We search 13 crystals of space group P6/mmm for one with a density of 12.77 g/cm³, allowing 0.30 g/cm³ either way. Each candidate is calculated on its own, with HSE06 in the unnamed code. Before we start, the table shows the known mean atomic mass of every candidate.

```
candidate  mean atomic mass (u)
Cu2Mo                        74
Cu2W                        104
TaCu2                       103
WB2                          68
Nb4Al3                       65
NbAu2                       162
SrGa2Ir3                    134
FePb                        132
CoSn                         89
FeSb                         89
Ti                           48
WO3                          58
Ta4Al3                      115
```

Here is a helpful pattern from earlier results: among crystals of space group P6/mmm, the mean atomic mass and the density mostly rise together. So we let the mean atomic mass guide our choice.

For CoSn, the first one we try, the density is 9.02 g/cm³. That is too low, so next we try a crystal with a higher mean atomic mass: SrGa2Ir3, whose mean atomic mass is 134 u. It gives 12.59 g/cm³. This is the one we were after, with the target of 12.77 g/cm³ met, and the search ends after two runs.